A formation energy of -0.5835 eV/atom, within 0.1000 eV/atom, is sought among 13 crystals that contain potassium. For this purpose, the candidates are calculated individually with VASP at the LAK level.

The volume per atom of each candidate, known from earlier calculations, is listed in the following table.

```
candidate,structure,volume per atom (Å³)
KScHf2O6,I-42m,12.76
KYSn2O6,Amm2,13.36
CsKSiF6,F-43m,17.06
K4CdSb2,R-3m,46.11
KTaO3,cubic perovskite,12.92
RbKSn8P6O24,R3,17.65
K2WSnO6,Fm-3m,12.81
K3NaTe2O8,P-3m1,17.05
KPt2Se3,R-3m,26.40
KCdGeO3F,P-6m2,17.57
K4CdP2,R-3m,36.17
KSbO3,R-3,15.43
K2SnBr6,P4/mnc,32.77
```

For crystals that contain potassium, a larger volume per atom has been found in earlier results to go mostly with a higher formation energy, and the selection was guided accordingly.

1. The calculation for K3NaTe2O8, chosen as the first candidate, gives -1.6230 eV/atom.
2. Since the value is too low, the search moves to a larger volume per atom. For KPt2Se3, with 26.40 Å³, -0.7965 eV/atom is obtained.
3. From a linear estimate, a volume per atom of about 28.81 Å³ is expected to give the target. The calculation is therefore performed for K2SnBr6 (32.77 Å³), the closest remaining candidate, giving -1.5139 eV/atom.
4. Contrary to the expected trend, the value for K2SnBr6 lies further from the target. This shows that the volume per atom is not the only relevant factor, and further candidates are calculated. Since the value is too low, the search moves to a larger volume per atom. For K4CdSb2, with 46.11 Å³, -0.5424 eV/atom is obtained.

As this value lies within the tolerance of the target, the search among the crystals was concluded with this candidate.